The question is which pressure gives AlNi (CsCl type) a density of 6.161 g/cm³, within a tolerance of 0.020 g/cm³. Each step is a calculation with r2SCAN, carried out in VASP 6.6.1. Runs are available at 0, 2.5, 5 and 10 GPa and at no other settings.

The search begins at 0 GPa, where the result is 6.071 g/cm³. So far the result is too low. Physics offers a guide here: pressure raises the density. Following that hint, the next run uses 5 GPa and yields 6.235 g/cm³. A straight line through the last two runs reaches the target at about 2.7 GPa. The nearest available setting is 2.5 GPa, which gives 6.155 g/cm³. With 6.155 g/cm³ at 2.5 GPa, the target is met, and the search ends after three runs.